The volume per atom across crystals of space group P-4m2 and the search for a desired value

The question is which of 13 crystals of space group P-4m2 has a volume per atom of 29.4 Å³, to within 0.6 Å³. The volume per atom is calculated for one candidate at a time with VASP 6.6.1 at the LDA level. The following table lists the known mean atomic mass of all candidates.

```
candidate   mean atomic mass (u)
ZnSn2N2                    66.16
La2Bi2S4OF                 85.90
CdP2C                      46.59
CdSiSb2                    96.00
GaAlAs2                    61.64
La3In                     132.89
InAlSb2                    96.33
MgGeSb2                    85.11
TlAgS2                     94.09
NaTlS2                     72.87
GaCuSe2                    72.80
SiGe3                      61.49
ZnSnN2                     53.03
```

Which candidate to try is decided with reference to crystals of space group P-4m2, for which earlier work shows that a higher mean atomic mass is mostly accompanied by a larger volume per atom.

The calculation for SiGe3, the first candidate, yields 21.5 Å³. The value lies below the target, and TlAgS2, whose mean atomic mass of 94.09 u is higher, is tried next. The result is 24.1 Å³. To raise the result, a candidate with a higher mean atomic mass is needed, and La3In (132.89 u) is calculated next, giving 29.6 Å³. As the value lies within the tolerance of the target, this crystal is the one sought, found after three runs.